I used PBE in GPAW 26.7.0 to find which of 16 films that contain germanium reaches a work function of 4.488 eV. The tolerance was 0.050 eV, and each run covered one candidate.

Earlier calculations give the mean nearest-neighbour distance of each candidate. Here they are:

| candidate | crystal structure | film | mean nearest-neighbour distance (Å) |
|---|---|---|---|
| TiTaSi2Ge2(100) | C2 | 4.3 Å | 2.603 |
| SrLaGe4(11-20) | – | 8 Å, La at the surface | 2.777 |
| Ni2SiGe(010) | Pmn2_1 | 5.4 Å | 2.355 |
| Pt2SiGe(100) | Pmma | 7.5 Å | 2.479 |
| W2MoSi3Ge3(010) | Cm | 4.6 Å | 2.545 |
| CaGe2(11-20) | CdI2 type | 10.1 Å | 2.730 |
| RhGe(100) | Pnma | 8.6 Å | 2.469 |
| Ge5Te2O8(001) | – | 9 Å, Te at the surface | 1.930 |
| MnAlGe(100) | – | 10 Å, Mn at the surface | 2.510 |
| MoGeO4(010) | Cmmm | 6.7 Å | 1.890 |
| PdIrGe(100) | P4/nmm | 5.8 Å | 2.483 |
| Co2SiGe(100) | P2_1 | 9.1 Å | 2.339 |
| NiGe(010) | – | 10 Å, Ni at the surface | 2.382 |
| W3Si4Ge2(010) | C2/m | 4.6 Å | 2.564 |
| MnNi2Ge2(001) | Cmcm | 14.9 Å | 2.390 |
| Rh2SiGe(100) | Pmn2_1 | 8.0 Å | 2.403 |

Earlier results tell us something about films that contain germanium. When the mean nearest-neighbour distance is larger, the work function is mostly smaller. I relied on that. The search began with Ni2SiGe(010). That gives 4.708 eV. The result is above the target. I moved to a crystal with a larger mean nearest-neighbour distance, RhGe(100) with 2.469 Å. It comes out at 4.606 eV. A straight line through the last two results puts the target at a mean nearest-neighbour distance of about 2.601 Å. TiTaSi2Ge2(100) comes nearest among those left, at 2.603 Å. It gives 4.351 eV. The last two results, on a straight line, reach the target at a mean nearest-neighbour distance near 2.531 Å. Among the candidates left, W2MoSi3Ge3(010) is nearest with 2.545 Å. It comes out at 4.507 eV. So this is the crystal that meets 4.488 eV.